Searching among crystals of space group R-3m for a wanted density

This section searches 14 crystals of space group R-3m for one with a density of 2.10 g/cm³. A deviation of 0.30 g/cm³ is allowed. Each candidate is calculated separately with PBE in VASP 6.6.1.

For all candidates, the mean atomic mass is already available. The following table lists it.

| candidate | mean atomic mass (u) |
|---|---|
| Sn3P2 | 83.62 |
| Si3Se2 | 48.44 |
| Pb3O2 | 130.72 |
| ScSi | 36.52 |
| Al2H | 18.32 |
| NaAg2I3 | 103.24 |
| BiTe | 168.29 |
| B3C2 | 11.29 |
| TiSn5 | 106.90 |
| Ti2Be | 34.92 |
| Al3N4 | 19.57 |
| SiC | 20.05 |
| Ta2Si2O | 86.81 |
| Bi3H2 | 125.79 |

We use a trend to guide the search. For crystals of space group R-3m, earlier results link a higher mean atomic mass to a higher density in most cases.

1. The first candidate is Ta2Si2O. Its density comes out as 10.07 g/cm³.
2. This result is too high. So the next candidate should have a lower mean atomic mass. I chose B3C2, with a mean atomic mass of 11.29 u. It gives 2.22 g/cm³.

The result lies within the tolerance. This crystal is the answer, found after two runs.